We want the biaxial strain in the (0001) plane at which WN (P6_3/mmc) has a mean nearest-neighbour distance of 2.2039 Å. A deviation of up to 0.0020 Å is acceptable. The calculations use PET-OMat-S in UPET. Runs are possible only at the settings -3, -1.5, 0, +1.5 and +3 %.

A first calculation at -3 % yields 2.1691 Å. Physics helps here: stretching a crystal usually moves its atoms apart. The current value is too low. So we move to 0 %. Its result is 2.1847 Å.

From the last two points, a straight line predicts the target at roughly +3.7 %. We choose +3 %, which is closest. The result is 2.2035 Å. The result agrees with the target 2.2039 Å within the tolerance. We stop after three runs.

The table below lists all runs described above. They appear in the order in which they were made.

```
strain (%)  mean nearest-neighbour distance (Å)
-3                                       2.1691
0                                        2.1847
3                                        2.2035
```